The aim is to find the share of Se replaced by S at which the mean nearest-neighbour distance of Bi4TeSe5 (C2/m) reaches 2.8074 Å, within 0.0020 Å. This is determined with PBE+D3(BJ) calculations in GPAW. Runs are available at 0, 40, 60, 80 and 100 % and at no intermediate or further settings.

The first run, at 80 %, gives 2.8125 Å. This is too high. Since one run does not show which direction to go, a second run is made at 60 %. It gives 2.8501 Å. The wrong direction was chosen in the last step, so the next setting is 100 %. It gives 2.8003 Å. The search ends without a setting that fits. Between 80 % and 100 %, two neighbouring settings, the result passes 2.8074 Å, yet neither is close enough. The best is 80 % at 2.8125 Å. Interpolating linearly gives about 88 % for the target.